Here the task is to find which strain along [11-20] under uniaxial stress gives ZnCd2HgS4 (P3m1) a mean nearest-neighbour distance of 2.4487 Å, within 0.0004 Å, and PBEsol calculations in VASP do the work. Keep in mind, though, that runs are possible at -3, -2, -1 and 0 % and nowhere in between.

Our opening run at 0 % yields 2.4515 Å. The value so far is too high, and since stretching a crystal usually moves its atoms apart, the next setting to try is -2 %, which gives 2.4458 Å. A straight line through the last two runs reaches the target at about -1.0 %. The nearest setting we can use is -1 %, and it gives 2.4486 Å. That is within the tolerance of the target, so the search stops here.